To find where the volume per atom of AlInCu2O4 (C2/m) equals 12.05 Å³ within 0.01 Å³, we vary the biaxial strain in the (010) plane and calculate each setting with PET-OMat-S in UPET. We compute this quantity only at -1, -0.5, 0, +0.5 and +1 %.

The first run, at 0 %, gives 12.19 Å³. With the current value too high, we turn to −0.5 %, because stretching a crystal usually gives it more volume. This run yields 12.12 Å³. From a linear estimate, the target lies at about −1.00 %. The nearest setting we can use is −1 %, and it yields 12.05 Å³. This result lies within the tolerance, and the search ends.